The exercise asked which of 11 crystals that contain nitrogen had an effective electron mass of 0.41 mₑ, within 0.01 mₑ. The effective electron mass was calculated with PBEsol in VASP, one candidate at a time. The calculations started from structures that had been relaxed with PBE.

The table below lists the minimum direct gap of each candidate, taken from earlier calculations.

\begin{tabular}{lrr}
\hline
candidate & structure & minimum direct gap (eV) \\
\hline
Mg2SiSnN4 & I-4 & 2.27 \\
ScAlGa2N4 & P-42m & 2.69 \\
Hf2SiN4 & Cc & 2.38 \\
Zn2SiGeN4 & Pc & 2.41 \\
Zn2GeSnN4 & Pc & 0.74 \\
Ge2SnN4 & P2\_1/m & 0.87 \\
GaInB2N4 & P3m1 & 0.88 \\
Ga3In2N5 & C2 & 0.48 \\
YSc2InN4 & R3m & 1.50 \\
Zr3Ge3N8 & R3 & 1.22 \\
Al2Ga3InN6 & Cm & 1.61 \\
\hline
\end{tabular}

Among crystals that contain nitrogen, earlier results showed that the effective electron mass was mostly larger where the minimum direct gap was larger. The search followed this trend.

The first candidate was Ga3In2N5, whose effective electron mass came out as 0.06 mₑ.

Since the value was below the target, the search moved to a larger minimum direct gap with Zr3Ge3N8, at 1.22 eV, which gave 0.34 mₑ.

Treating the last two results as lying on a straight line suggested a minimum direct gap of about 1.40 eV, so YSc2InN4, with 1.50 eV, was calculated next, yielding 0.41 mₑ.

This crystal fell within the tolerance, so the search was complete after three runs.